Among 12 crystals that contain oxygen, we look for one with a band gap of 1.85 eV, within 0.10 eV. Each candidate is calculated in turn, using PBEsol in CP2K.

We already have the formation energy for each candidate from previous calculations:

\begin{tabular}{lr}
\hline
candidate & formation energy (eV/atom) \\
\hline
Al6TeO12 (R-3) & -2.53 \\
TaVP2O10 (Amm2) & -2.10 \\
V2O5 (I4/mmm) & -2.12 \\
Ba4Sb2O (I4/mmm) & -1.53 \\
SrCaGe2O6 (Pmma) & -2.23 \\
SrSc2TiO6 (R32) & -3.19 \\
CdSiO3 (R-3c) & -1.96 \\
Mg3Zr2O7 (Cmc2\_1) & -3.03 \\
NbRuO4 (I-4m2) & -1.77 \\
Hf2TiSiO8 (I-4m2) & -3.29 \\
MgO (P6\_3/mmc) & -2.64 \\
NbInO4 (P-4m2) & -2.18 \\
\hline
\end{tabular}

Among crystals that contain oxygen, a higher formation energy has mostly gone together with a smaller band gap in earlier results, and we use this to choose. The search begins with Mg3Zr2O7, which gives 4.42 eV. The value exceeds the target, so we turn to a crystal with a higher formation energy. For TaVP2O10, at −2.10 eV/atom, the result is 1.87 eV. Since the result lies within the tolerance, this is the crystal sought and no further candidates need checking.